Among 12 crystals that contain niobium, a crystal with a formation energy of −1.8540 eV/atom, within 0.1000 eV/atom, is sought. Each candidate is calculated in turn with r2SCAN using the unnamed plane-wave code. Values of mean nearest-neighbour distance for all candidates are available from previous calculations:

| candidate | structure | mean nearest-neighbour distance (Å) |
|---|---|---|
| Nb5Mo3 | P4/mmm | 2.7746 |
| Nb4GeC3 | P-43m | 2.1602 |
| TaNb2VO10 | Amm2 | 1.8063 |
| Sc2TaNbO8 | C2 | 1.9329 |
| NbIr2Mo5 | P-4m2 | 2.5667 |
| NbCo2 | cubic Laves | 2.4956 |
| TaNb2W | F-43m | 2.8248 |
| NbPSe | Immm | 2.5325 |
| NbWC | P4/nmm | 2.1001 |
| TaNb2C3 | Immm | 2.2284 |
| TaNbBi2O10 | Pm | 1.9451 |
| TaNbH2O6 | R-3 | 1.5656 |

The choice of candidates follows a trend seen in earlier results for crystals that contain niobium, where a larger mean nearest-neighbour distance mostly goes with a higher formation energy.

The search starts with TaNb2VO10, which gives −2.7314 eV/atom. Too low. Moving to a larger mean nearest-neighbour distance, the next candidate is NbWC (2.1001 Å), with a result of −0.4287 eV/atom. From a straight line through the last two results, the target corresponds to a mean nearest-neighbour distance of about 1.9182 Å. The nearest candidate left is Sc2TaNbO8, with 1.9329 Å. It gives −3.3862 eV/atom. A linear estimate based on the last two results points to a mean nearest-neighbour distance of about 2.0195 Å, and TaNbBi2O10, the nearest remaining candidate at 1.9451 Å, yields −1.7860 eV/atom. This matches the target within the tolerance, so this crystal is the one sought.